One by one, 10 crystals of space group P4mm are calculated with PBE in VASP, with the goal of finding a density of 17.1 g/cm³ within 0.2 g/cm³. Each candidate's mean atomic mass, known beforehand, appears in the table below.

| candidate | mean atomic mass (u) |
|---|---|
| Al3NiPtRu | 73 |
| BaCaNb2O6 | 46 |
| TiZnBi2O6 | 63 |
| CoPd2RuSi8 | 50 |
| Ba2ZrTiO6 | 51 |
| Nb2CrWN2 | 75 |
| ZrTaNb2N4 | 64 |
| TaInAg2O5 | 66 |
| ZnCdSn2O4 | 60 |
| Au3Pt3Mo2 | 171 |

Within crystals of space group P4mm, earlier results link a higher mean atomic mass to a higher density in most cases, which offers a guide for the search. The search starts with TaInAg2O5, whose density is found to be 7.3 g/cm³. That falls short of the target, which points to a higher mean atomic mass. The next candidate is Au3Pt3Mo2 (171 u), and it yields 17.2 g/cm³. That crystal meets the target within the tolerance, so the search concludes here, having taken two runs.